Search over strain along [001] under uniaxial stress for a target volume per atom of Y3GaO6 (Cmc2_1)

Target: a volume per atom of 13.494 Å³ (within 0.005 Å³) for Y3GaO6 (Cmc2_1). The strain along [001] under uniaxial stress is varied and each setting is calculated with MACE-MPA-0+D3(BJ) in MACE 0.3.16. The answer is limited to the computed settings, which are -0.5, 0, +0.5 and +1 %.

First run: 0 %, giving 13.432 Å³. The value so far is too low. Since stretching a crystal usually gives it more volume, the next run uses +0.5 %, which gives 13.462 Å³.

A linear estimate through the last two points gives about +1.03 %, so the next run is at +1 %. It yields 13.493 Å³. This satisfies the tolerance. No more settings are tried.